There are 8 crystals that contain potassium to choose from, and the target is a minimum direct gap of 2.3 eV, within 0.1 eV. Each candidate gets its own r2SCAN calculation in the unnamed plane-wave code. For every candidate, the mean nearest-neighbour distance is known from previous calculations:

\begin{tabular}{lr}
\hline
candidate & mean nearest-neighbour distance (Å) \\
\hline
K2TaNbO6 (Fm-3m) & 2.1611 \\
K2TaNbO6 (P4/mmm) & 2.1607 \\
K2TaNbO6 (Cm) & 2.0889 \\
KTaO3 (cubic perovskite) & 2.1604 \\
K2BiSbO4 (C2) & 2.1906 \\
KLuTe2 (R-3m) & 3.1648 \\
KAlO2 (P4\_12\_12) & 1.9955 \\
K2TaNbO6 (R3m) & 2.0910 \\
\hline
\end{tabular}

Earlier results for crystals that contain potassium show that those with a larger mean nearest-neighbour distance mostly have a smaller minimum direct gap, which helps guide the choice.

First up is KTaO3, with a result of 3.3 eV.

Above the target, then. Next in line is K2BiSbO4, chosen for its larger mean nearest-neighbour distance of 2.1906 Å, and it gives 2.1 eV.

Below the target, then. Next in line is K2TaNbO6 (P4/mmm), chosen for its smaller mean nearest-neighbour distance of 2.1607 Å, and it gives 2.4 eV.

That matches the target of 2.3 eV, so this crystal is the one sought.